Here the biaxial strain in the (001) plane is varied until the calculated in-plane stress of LaSc (P4/mmm) lies within 0.06 GPa of 0.27 GPa. All runs use PBEsol in GPAW 26.7.0. Runs are possible only at the following settings: -2, -1, +1 and +2 %.

The search begins at -1 %, where the calculation gives -0.46 GPa. It is known that more stretching needs more tensile stress. With the value so far too low, the workflow continues on the side this indicates and calculates +2 %, which yields 0.44 GPa. Drawing a straight line through the two most recent results puts the target near +1.4 %, so the next run uses the closest available setting, +1 %, and obtains 0.28 GPa. Since the result falls inside the tolerance, the search is complete after three runs.